**Tuning the minimum direct gap of Cd5SeS4 (R3m) through the pressure**

Our aim is to find the pressure at which Cd5SeS4 (R3m) has a minimum direct gap of 0.815 eV, within 0.009 eV. To this end we carry out a series of PBE calculations in Quantum ESPRESSO. The only settings at which we can run the calculation are 0, 2, 4 and 6 GPa.

Our first run is made at 0 GPa and returns 0.645 eV.

The first run was made at one end of the range of settings, and its value came out too low. Only settings on one side of it are left to try, so we turn next to 2 GPa, which gives 0.713 eV.

Going on in the same direction, to 4 GPa, because the last step did not go far enough, we obtain 0.770 eV.

Fitting a straight line to the last two points, we expect the target at about 5.6 GPa, so the next run is at 6 GPa, the nearest available setting. It yields 0.819 eV.

The result therefore lies close enough to the target of 0.815 eV, and we stop after four runs.

All of the runs described above appear in the table below, which keeps them in the order in which they were made.

| pressure (GPa) | minimum direct gap (eV) |
|---|---|
| 0 | 0.645 |
| 2 | 0.713 |
| 4 | 0.770 |
| 6 | 0.819 |